Question: at which biaxial strain in the (0001) plane does the density of MoP (WC type) reach 7.354 g/cm³, within 0.020 g/cm³? Calculations with PBEsol in VASP 6.6.1 are used to answer it. Runs are available only at 0, +1.2, +2.4 and +3.6 %.

First, at 0 %: 7.463 g/cm³. The value so far is too high. Since stretching a crystal usually lowers its density, the next run moves to +2.4 %, which gives 7.222 g/cm³. The next setting comes from a straight line through the last two runs, which hits the target at roughly +1.1 %. Nearest available is +1.2 %, with 7.341 g/cm³. That is within tolerance of the target, so the search stops here.